## Finding the pressure that gives Na2O (antifluorite) the wanted minimum direct gap

To find at which pressure the minimum direct gap of Na2O (antifluorite) comes to 2.3 eV, within 0.1 eV, we ran calculations with PBEsol in Quantum ESPRESSO 7.5. Only the settings 0, 5, 10 and 15 GPa can be used for the calculations.

The search begins at 10 GPa. The result is 2.6 eV. Since the result is too high and the direction is not known from a single run, we try 15 GPa. This gives 2.8 eV.

The result moved away from the target. The next run therefore goes to the other side, at 5 GPa, and gives 2.3 eV. The value falls within the tolerance of the target, which completes the search in three runs.